Finding the biaxial strain in the (001) plane at which ZrC (rock salt) reaches a target volume per atom

We sought the biaxial strain in the (001) plane at which the volume per atom of ZrC (rock salt) reaches 13.678 Å³, within 0.050 Å³, using r2SCAN calculations in the unnamed code. Only the settings -1.5, 0, +1.5 and +3 % are accessible in the present set of runs.

We started at 0 %, which gives 13.072 Å³. At this stage the result was too low. It is known that stretching a crystal usually gives it more volume, so +3 % was chosen next, giving 13.688 Å³. The result agrees with the target of 13.678 Å³ within the tolerance, so the search stopped here.